The goal is a change in volume per atom of 12.58 %, to within 0.10 %, among 12 bromine-doped crystals. Candidates are calculated one after another with r2SCAN in the unnamed code.

Previous calculations provide the distance to the site's neighbours for each candidate, shown in the table.

```json
[
  {"candidate": "Pb3SeS2", "crystal structure": "P-1", "defect": "Br-doped, cell of 36 atoms", "mean distance to neighbours (Å)": 3.23},
  {"candidate": "Cd3SeS2", "crystal structure": "Imm2", "defect": "Br-doped, cell of 30 atoms", "mean distance to neighbours (Å)": 2.90},
  {"candidate": "VO2", "crystal structure": "P4_2/mnm", "defect": "Br-doped, cell of 24 atoms", "mean distance to neighbours (Å)": 2.50},
  {"candidate": "PdTe", "crystal structure": "NiAs type", "defect": "Br-doped, cell of 32 atoms", "mean distance to neighbours (Å)": 2.92},
  {"candidate": "ZnAg2SnS4", "crystal structure": "Pmn2_1", "defect": "Br-doped, cell of 32 atoms", "mean distance to neighbours (Å)": 2.81},
  {"candidate": "Na4Li2MnCl8", "crystal structure": "I4/mmm", "defect": "Br-doped, cell of 30 atoms", "mean distance to neighbours (Å)": 2.81},
  {"candidate": "MgZnSe2", "crystal structure": "R-3m", "defect": "Br-doped, cell of 52 atoms", "mean distance to neighbours (Å)": 2.89},
  {"candidate": "Zn2SeS", "crystal structure": "Pmn2_1", "defect": "Br-doped, cell of 32 atoms", "mean distance to neighbours (Å)": 2.69},
  {"candidate": "Ga2Ag2TeS3", "crystal structure": "C2", "defect": "Br-doped, cell of 32 atoms", "mean distance to neighbours (Å)": 2.79},
  {"candidate": "ZnCd5Se2S4", "crystal structure": "Cm", "defect": "Br-doped, cell of 24 atoms", "mean distance to neighbours (Å)": 2.85},
  {"candidate": "CdCu2GeS4", "crystal structure": "Pmn2_1", "defect": "Br-doped, cell of 32 atoms", "mean distance to neighbours (Å)": 2.66},
  {"candidate": "Ge4Te3S", "crystal structure": "Cm", "defect": "Br-doped, cell of 32 atoms", "mean distance to neighbours (Å)": 2.95}
]
```

Guide for the choice: in earlier results for bromine-doped crystals, the change in volume per atom was mostly smaller where the distance to the site's neighbours was larger.

First run: Br-doped Na4Li2MnCl8, giving 1.55 %. Since that is too low, Br-doped VO2, with a smaller distance to the site's neighbours of 2.50 Å, is next. Result: 12.64 %. That is the crystal sought. Search complete after two runs.